The aim is to find which of 10 crystals that contain zinc has an effective electron mass of 0.41 mₑ, within 0.01 mₑ, calculating one candidate at a time with PBEsol+D3 in GPAW.

Listed here is band gap for the candidates, as found in earlier calculations.

```
candidate          structure  band gap (eV)
CsZnCl3     cubic perovskite          1.427
ZnCdTe2                 P3m1          0.842
CdZnS2                  P3m1          1.390
ZnS                 wurtzite          2.280
ZnAl2S4               spinel          2.348
ZnBeSi2As4             I-42m          0.475
Mg3ZnSe4               P-43m          2.200
ZnCdSe2                 P3m1          0.742
ZnGeN2                  R-3m          0.796
ZnS                   P6_3mc          2.232
```

The choice of candidates draws on earlier results for crystals that contain zinc, in which those with a larger band gap mostly show a larger effective electron mass.

For the first candidate, CdZnS2, the effective electron mass comes out at 0.15 mₑ. The value lies below the target. A candidate with a larger band gap is needed. ZnAl2S4, at 2.348 eV, gives 0.41 mₑ. The search is complete after two runs, since this crystal meets the target.